### Searching crystals that contain iron for a crystal with a wanted density of states near the Fermi level

Which of 12 crystals that contain iron has a density of states near the Fermi level of 0.964 states/eV per atom, within 0.010 states/eV per atom? We calculate the density of states near the Fermi level one candidate at a time with PBEsol in SIESTA 5.4.2. We used structures previously relaxed at the PBE level.

Each candidate's mean atomic mass is already available, as shown below.

\begin{tabular}{lr}
\hline
candidate & mean atomic mass (u) \\
\hline
MnGaFePt (F-43m) & 93.90 \\
Fe2CoNi (Pmmm) & 57.33 \\
MnFeNi2 (I-4m2) & 57.04 \\
Fe2Ni3Pt2 (I4/mmm) & 96.85 \\
FeCoNi (P2/m) & 57.82 \\
FeNi2Pt (R-3m) & 92.08 \\
FeNi3B2 (Fmm2) & 42.26 \\
MnFe3CoPd3 (Pmm2) & 75.08 \\
FeCo2 (CdI2 type) & 57.90 \\
Fe2CoNi (Cmmm) & 57.33 \\
Fe4CoNi4Pt (Pm) & 71.22 \\
MnFe5Co (Cm) & 56.16 \\
\hline
\end{tabular}

In earlier results for crystals that contain iron, candidates with a higher mean atomic mass were mostly those with a higher density of states near the Fermi level. This informs which one we try next. Our first calculation, for FeNi3B2, yields 0.801 states/eV per atom. The value is too low, and FeCo2, having a higher mean atomic mass of 57.90 u, is therefore examined. It gives 1.007 states/eV per atom. The last two results point, on a straight line, to a mean atomic mass of about 54.64 u. The nearest remaining crystal is MnFe5Co, with 56.16 u, giving 0.961 states/eV per atom. The search ends here, since this crystal is the one that matches 0.964 states/eV per atom.